Using LDA in ABINIT 10.8.3, we look for the strain along [001] under uniaxial stress that brings the band gap of BN (Fmm2) to 3.471 eV, with a tolerance of 0.010 eV. The atomic positions and cell shapes were relaxed in advance, using rev-vdW-DF2. The available settings are limited to -3, -2, -1 and 0 %.

The first run, at 0 %, gives 3.250 eV. The first run already used a setting at one end of the range, and its result came out too low. That leaves only the settings on one side, so the next run uses -2 %, which gives 3.394 eV.

The last two runs, joined by a straight line, put the target at roughly -3.1 %. At -3 %, the closest setting to that, the result is 3.470 eV. The result is close enough to the target, so we are done after three runs.